The aim is to find the biaxial strain in the (001) plane at which HfTa2C3 (Immm) has a mean nearest-neighbour distance of 2.259 Å, to within 0.001 Å. I use SevenNet-l3i5 in SevenNet 0.13.0. The settings I can compute are limited to 0, +0.75, +1.5 and +2.25 %.

My first run is at +1.5 %. It gives 2.255 Å. Result so far: too low. It is known that stretching a crystal usually moves its atoms apart, which points to +2.25 %. That run gives 2.259 Å. This result lies within the tolerance of the target, and I stop after two runs.